A density of 5.98 g/cm³ is wanted, within 0.08 g/cm³. The candidates are 14 crystals that contain indium. Each is calculated in turn, with rev-vdW-DF2 in Quantum ESPRESSO. The mean atomic mass is already known for each candidate. It is listed below.

```
candidate     structure  mean atomic mass (u)
InBN2              Amm2                 38.41
InBN2             P-3m1                 38.41
Al4In2SbN5         P3m1                 44.11
InBr3              C2/m                 88.63
In6Sn3Te11Se         Cm                120.36
YInGe2Te5          P3m1                109.67
Mg2In2Te2S3       P-3m1                 69.96
ScInGe2Te5         P3m1                104.78
InBr               Cmcm                 97.36
InCuI4             C2/m                114.33
InAuB2C2          P-3m1                 59.57
InTe               R-3m                121.21
In2SnTe2Se2         R3m                108.78
InB3N4             C2/m                 25.41
```

Among crystals that contain indium, a higher mean atomic mass has mostly been found together with a higher density. The choice of candidates is guided by this.

First, In2SnTe2Se2 is calculated. The result is 6.34 g/cm³. This is too high. So a crystal with a lower mean atomic mass is taken next: InBr, with 97.36 u. It gives 4.99 g/cm³. A linear estimate points to a mean atomic mass of about 105.73 u. Among the remaining crystals, ScInGe2Te5 is closest (104.78 u). For it, 6.00 g/cm³ is found. The target of 5.98 g/cm³ is met by this crystal. The search stops here.